The target is a minimum direct gap of 2.128 eV, within 0.070 eV. There are 11 crystals of space group P3m1 to choose from. Candidates are calculated one by one, using PBEsol in VASP 6.6.1.

Each candidate's mean nearest-neighbour distance comes from an earlier calculation. The table gathers these values.

<table>
<tr><th>candidate</th><th>mean nearest-neighbour distance (Å)</th></tr>
<tr><td>SrSnO3</td><td>2.190</td></tr>
<tr><td>Sc4AlBN6</td><td>1.912</td></tr>
<tr><td>ZnS</td><td>2.320</td></tr>
<tr><td>Ti3SnO8</td><td>1.808</td></tr>
<tr><td>LiAg2BrCl2</td><td>2.678</td></tr>
<tr><td>Sc2AlInN4</td><td>2.022</td></tr>
<tr><td>Be7HgTe2S6</td><td>2.153</td></tr>
<tr><td>SrZn2AsP</td><td>2.592</td></tr>
<tr><td>Cd4Sn2Te3Se3</td><td>2.746</td></tr>
<tr><td>Cu2AuI3</td><td>2.591</td></tr>
<tr><td>MgZnTeSe</td><td>2.526</td></tr>
</table>

Earlier results cover crystals of space group P3m1. In them, the minimum direct gap is mostly smaller where the mean nearest-neighbour distance is larger. This helps decide which candidate to try. Start with SrZn2AsP. The calculation gives 0.540 eV. Too low. The next candidate needs a smaller mean nearest-neighbour distance. That is Sc2AlInN4, at 2.022 Å. Its result is 1.720 eV. A straight line through the last two results puts the target at a mean nearest-neighbour distance of about 1.825 Å. Among the crystals left, Ti3SnO8 comes nearest, at 1.808 Å. It gives 3.540 eV. The last two results define a straight line. That line meets the target at a mean nearest-neighbour distance near 1.974 Å. So Sc4AlBN6 is next, at 1.912 Å. It yields 2.185 eV. This is the crystal we were looking for.